Which of 11 crystals that contain rhodium reaches a density of 11.52 g/cm³, within 0.30 g/cm³? Candidates are calculated one after another with PBE in the unnamed code. Known mean atomic mass for all candidates is listed below.

| candidate | mean atomic mass (u) |
|---|---|
| Rh3N (Cu3Au type) | 80.68 |
| Rh8H (F-43m) | 91.59 |
| RhGe2 (P6/mmm) | 82.72 |
| VRhBr2 (P6_3/mmc) | 78.41 |
| Rh2C (R-3m) | 72.61 |
| TlRh2 (fluorite) | 136.73 |
| PtRh2 (R-3m) | 133.63 |
| Rh2O (Pn-3m) | 73.94 |
| Rh2Ru (P6/mmm) | 102.30 |
| Rh8H (Fm-3m) | 91.59 |
| Pt2Rh (cubic Laves) | 164.36 |

Earlier results for crystals that contain rhodium show that those with a higher mean atomic mass mostly have a higher density. This guides the choice of the next candidate.

The first candidate is Pt2Rh, with a density of 16.61 g/cm³.

The value is too high. Rh8H (F-43m), whose mean atomic mass is lower at 91.59 u, gives 11.78 g/cm³.

That meets the target within the tolerance. This crystal is the one sought, and the search ends here.